Using PBE+D3(BJ) in VASP, we search for the pressure at which AlBN2 (P3m1) has a lattice parameter c of 20.296 Å, to within 0.080 Å. Calculations are available only at 0, 1.5, 3 and 4.5 GPa.

Starting at 0 GPa, we obtain 21.016 Å. The value so far is too high. Since pressure usually shortens the lattice parameters, the next run used 1.5 GPa, which gave 20.282 Å. With this, the search for 20.296 Å is complete after two runs.